Crystals of space group I4/mcm: selection by density

This search covers 10 crystals of space group I4/mcm. The target is a density of 5.32 g/cm³, within 0.10 g/cm³, calculated with MACE-MPA-0+D3(BJ) in MACE for one candidate at a time. The mean atomic mass is already known for each candidate and is listed below.

| candidate | mean atomic mass (u) |
|---|---|
| PbTiO3 | 61 |
| Ba3SnO5 | 68 |
| ScAlO3 | 24 |
| LuScO3 | 54 |
| SrTiO3 | 37 |
| SrSnO3 | 51 |
| SrZrO3 | 45 |
| SrHfO3 | 63 |
| CaZrO3 | 36 |
| KHF2 | 20 |

Earlier results for crystals of space group I4/mcm show that those with a higher mean atomic mass mostly have a higher density. This guides the choice of candidates.

The calculation for SrTiO3, the first candidate, gives a density of 5.08 g/cm³. As the value is below the target, SrZrO3 is tried next, having a higher mean atomic mass (45 u). It yields 5.32 g/cm³. This crystal is the one sought, and the search ends here.